Search among 8 crystals that contain bismuth for a minimum direct gap of 1.19 eV within 0.08 eV, calculating one candidate at a time with rSCAN in VASP. Geometries come from an earlier relaxation with PBEsol.

Mean atomic mass, already known, for each candidate:

| candidate | mean atomic mass (u) |
|---|---|
| CsZr2BiO6 (P4/mmm) | 62.03 |
| Ba2TaBiO6 (C2/m) | 76.06 |
| NaBiO3 (R-3) | 55.99 |
| ZrPbBi2O6 (R32) | 81.24 |
| BiFeO3 (R3c) | 62.56 |
| ScAlBi2O6 (P-6m2) | 58.59 |
| BiSbSe3 (Cc) | 113.53 |
| AlBiO3 (R3c) | 56.79 |

The choice is guided by earlier results for crystals that contain bismuth: where the mean atomic mass is higher, the minimum direct gap is mostly smaller. CsZr2BiO6 first: 3.08 eV. To bring the result down, BiSbSe3 was tried, having a higher mean atomic mass of 113.53 u. It gives 0.93 eV. The value lies below the target, and a candidate with a lower mean atomic mass is taken: ZrPbBi2O6 (81.24 u), which gives 1.28 eV. For the wanted crystal, the search rule and the results so far give a mean atomic mass between 81.24 u and 113.53 u. All untried candidates lie outside this range, so the search ends without a match. ZrPbBi2O6 came closest, at 1.28 eV.